Finding the biaxial strain in the (001) plane at which La3Y3TaNbO14 (P1) reaches a target in-plane stress

At which biaxial strain in the (001) plane does the in-plane stress of La3Y3TaNbO14 (P1) come to −2.35 GPa, within 0.40 GPa? This was determined from PBEsol calculations in VASP 6.6.1. Within this study, runs can be made at -1.6, -0.8, +0.8 and +1.6 % and at no other setting.

At −1.6 %, the initial calculation yields −4.43 GPa. At this stage the result was too low. It is known that more stretching needs more tensile stress, so +0.8 % was chosen next, giving 1.85 GPa. At −0.8 %, the setting closest to the linear estimate of −0.81 %, the result is −2.10 GPa. The result agrees with the target of −2.35 GPa within the tolerance, so the search stopped here.

All calculations from this search appear in the following table, in the order in which they were run.

```
strain (%)  in-plane stress (GPa)
−1.6                        −4.43
0.8                          1.85
−0.8                        −2.10
```